We search for the biaxial strain in the (001) plane that brings the in-plane stress of KLaZr2O6 (I-42m) to 4.6 GPa within 0.6 GPa, using PBEsol in VASP. Runs are available at -2.4, -1.2, +1.2 and +2.4 % and at no other setting.

The search begins at -2.4 %, which gives -7.4 GPa. It is known that more stretching needs more tensile stress. As the present result is too low, the search continues with -1.2 % and finds -3.6 GPa.

A straight line through the last two runs reaches the target at about +1.4 %. The nearest available setting, +1.2 %, gives 3.3 GPa. The step helps but not enough. A run further on, at +2.4 %, returns 6.4 GPa. Settings +1.2 % and +2.4 % are neighbours, and their results enclose the target of 4.6 GPa. Neither result lies within the tolerance, so the search stops without a match. The nearest result belongs to +1.2 % (3.3 GPa), and a straight line between the two reaches 4.6 GPa at roughly +1.7 %.

The table below lists every run described above, in the order we carry them out.

```
strain (%)  in-plane stress (GPa)
-2.4                         -7.4
-1.2                         -3.6
1.2                           3.3
2.4                           6.4
```